We want to find the strain along a shortest lattice vector under uniaxial stress at which ZrHfSn2Se8 (single layer) has a mean nearest-neighbour distance of 2.717 Å, give or take 0.001 Å. To get there we run PET-OMat-S calculations in UPET. The list of possible settings is short: -2.4, -1.2, 0, +1.2 and +2.4 %. Nothing outside that list can be run.

The first run is at +1.2 %, and it gives 2.712 Å. The value so far is too low. We know that stretching a crystal usually moves its atoms apart, so the next setting should be on the side this points to. That is +2.4 %, and it gives 2.717 Å. That falls within the tolerance, so we are done.